# Which of the films that contain sulfur has the wanted electron affinity

This search goes through 10 films that contain sulfur to find one with an electron affinity of 3.326 eV within 0.080 eV. Candidates are calculated one by one using PBE in CP2K 2026.2. Structure relaxation was done beforehand, using PBEsol. For each candidate, the band gap is known from previous calculations:

| candidate | crystal structure | film | band gap (eV) |
|---|---|---|---|
| Zn5Se2S3(11-20) | R3m | 7.7 Å | 2.46 |
| KInS2(110) | I-42d | 10.1 Å | 2.18 |
| Sn3TeSe3S2(110) | – | 8 Å, Te at the surface | 0.39 |
| YNbSN2(11-20) | P-6m2 | 7.3 Å | 0.73 |
| Ir2SbAsS2(001) | P2_1 | 17.7 Å | 0.46 |
| HgS(110) | zinc blende | 8.3 Å | 0.77 |
| Al2CS(11-20) | P3m1 | 6.9 Å | 1.57 |
| Ag2GeS3(010) | Cmc2_1 | 6.9 Å | 1.30 |
| Na2S(001) | Pnma | 16.6 Å | 1.95 |
| AlAuS3(010) | Cc | 11.3 Å | 0.69 |

We can use a trend from earlier results here. For films that contain sulfur, those with a larger band gap mostly have a smaller electron affinity.

The first candidate is Sn3TeSe3S2(110), and its electron affinity comes out as 5.062 eV.

To bring the result down, we choose Al2CS(11-20), whose band gap of 1.57 eV is larger. Its result is 3.349 eV.

That matches the target within the tolerance, and the search ends with this crystal.